### Searching crystals that contain rubidium for a target band gap

The task is to find, among 8 crystals that contain rubidium, one with a band gap of 1.182 eV (within 0.200 eV). Candidates are calculated one by one using PBEsol+D3(BJ) in SIESTA 5.4.2. For guidance, here is the known mean atomic mass of each candidate.

\begin{tabular}{lrr}
\hline
candidate & structure & mean atomic mass (u) \\
\hline
RbF & rock salt & 52.2 \\
RbCdF3 & cubic perovskite & 51.0 \\
Rb2KAsF6 & Fm-3m & 39.9 \\
Rb2LiBiCl6 & P4/mmm & 60.0 \\
Rb2Tl2BrCl5 & I4mm & 83.7 \\
RbLaF4 & R-3m & 50.1 \\
RbCdCO3F & P-6m2 & 39.6 \\
CsRbTl2BrCl5 & Imm2 & 88.4 \\
\hline
\end{tabular}

The choice is guided by earlier results for crystals that contain rubidium. There, crystals with a higher mean atomic mass mostly had a smaller band gap.

For RbCdF3, the first candidate, the calculation gives 3.141 eV. Since the result is too high, we turn to Rb2LiBiCl6, which has a higher mean atomic mass (60.0 u). It gives 1.123 eV. This is the one. No further candidates are needed.